This section searches 9 crystals of two elements for one with a minimum direct gap of 1.3 eV within 0.1 eV. Each candidate's minimum direct gap is calculated in turn with PBEsol, using GPAW. The crystal structures were relaxed beforehand with PBE+D3(BJ), a different method from the one used for the values here.

For each candidate, the mean atomic mass is available in advance, as follows.

| candidate | structure | mean atomic mass (u) |
|---|---|---|
| ZrF4 | Ccce | 33.44 |
| ZrO2 | CdI2 type | 41.07 |
| HfS2 | CdI2 type | 80.87 |
| HfS3 | P2_1/m | 68.67 |
| ZrI4 | C2/c | 119.76 |
| HfSe2 | CdI2 type | 112.14 |
| In2Te5 | Cmc2_1 | 123.95 |
| ZrS2 | CdI2 type | 51.78 |
| WS2 | P6_3/mmc | 82.65 |

Among crystals of two elements, a higher mean atomic mass has mostly gone with a smaller minimum direct gap in earlier results. This trend is used to choose which candidate to try.

ZrF4 is taken first, and its minimum direct gap is 5.5 eV. The result lies above the target. The next choice, In2Te5, has a higher mean atomic mass of 123.95 u and gives 0.8 eV. A straight line through the two most recent results gives an estimated mean atomic mass of 114.32 u for the target. HfSe2, whose mean atomic mass of 112.14 u is the nearest available, gives 1.3 eV. This crystal is therefore the one being looked for.